How we set the minimum direct gap of Ta2O5 (Cmmm) by changing the strain along [100] under uniaxial stress

The question was at which strain along [100] under uniaxial stress the minimum direct gap of Ta2O5 (Cmmm) would reach 3.267 eV, within 0.004 eV, and we answered it with r2SCAN calculations in GPAW. Only the settings -0.8, 0, +0.8 and +1.6 % are admissible for the calculations.

Our first try was at 0 %, which came out at 3.296 eV.

The value so far was too high. One point could not tell us the direction, so a second run at +0.8 % was needed, and it gave 3.268 eV.

That fell inside the tolerance, and we were done after two runs.